### Which biaxial strain in the (100) plane yields the wanted band gap in SnSiO4 (Cmmm)

At what biaxial strain in the (100) plane does the band gap of SnSiO4 (Cmmm) reach 2.6 eV, within 0.1 eV? Calculations with PBEsol in VASP answer this. Calculations can be done for -4.5, -3, -1.5 and 0 % and for no other setting.

At −1.5 %, the result is 2.3 eV. The value is too low, and one point gives no direction. A second run at 0 % gives 2.1 eV. The result moved away from the target, so we reverse and try −3 %. This gives 2.5 eV. Close enough to the target of 2.6 eV. The search ends after three runs.